Question: which of the 13 crystals of four elements has a bulk modulus of 24.46 GPa, within 5.00 GPa? I calculate the bulk modulus with PBE in the unnamed plane-wave code, one candidate at a time.

Table of volume per atom for the candidates, taken from earlier calculations:

<table>
<tr><th>candidate</th><th>structure</th><th>volume per atom (Å³)</th></tr>
<tr><td>ZrTi2Pb3O9</td><td>Cmm2</td><td>14.3</td></tr>
<tr><td>MgZnSn4O10</td><td>Amm2</td><td>13.5</td></tr>
<tr><td>PdPtSiGe</td><td>Pmc2_1</td><td>16.0</td></tr>
<tr><td>K2NaAlP2</td><td>Ibam</td><td>25.8</td></tr>
<tr><td>Sc2AsPO8</td><td>I-4m2</td><td>11.4</td></tr>
<tr><td>MgZnSi4O10</td><td>Amm2</td><td>9.8</td></tr>
<tr><td>Li2NbSbO6</td><td>R-3</td><td>10.8</td></tr>
<tr><td>Na3WMo2O6</td><td>C2/m</td><td>10.7</td></tr>
<tr><td>ScZn4InO7</td><td>P6_3/mmc</td><td>12.8</td></tr>
<tr><td>K2MgFeF6</td><td>C2/m</td><td>14.1</td></tr>
<tr><td>LuYAl2O6</td><td>Imm2</td><td>10.3</td></tr>
<tr><td>Pb4TeSeS2</td><td>R3m</td><td>29.8</td></tr>
<tr><td>Ti4CrFe2Ni</td><td>R3m</td><td>13.3</td></tr>
</table>

For crystals of four elements, earlier results suggest that the bulk modulus is mostly lower where the volume per atom is larger. I pick candidates on that basis. For MgZnSi4O10, the first candidate, the bulk modulus is 172.17 GPa. That is above the target. I move to a larger volume per atom and take K2NaAlP2 (25.8 Å³), which gives 24.53 GPa. This crystal meets the target of 24.46 GPa, and the search is over.